For Pd2SiGe (Pmn2_1), the question is what share of Pd replaced by Pt gives a volume per atom of 15.89 Å³, within 0.02 Å³. Runs at different settings were calculated in MACE with MACE-MPA-0. Calculations can only be carried out at the following settings: 0, 25, 50, 75 and 100 %.

The value at 25 %, the first setting tried, is 15.66 Å³. This is too low, and one run alone does not show which way to go, so a second run is made at 0 %. It gives 15.52 Å³. From the last two runs, a straight line would reach the target near 66 %. Since the nearest available setting is 75 %, the next run uses it and gives 15.89 Å³. The result is within the tolerance, so the search is complete after three runs.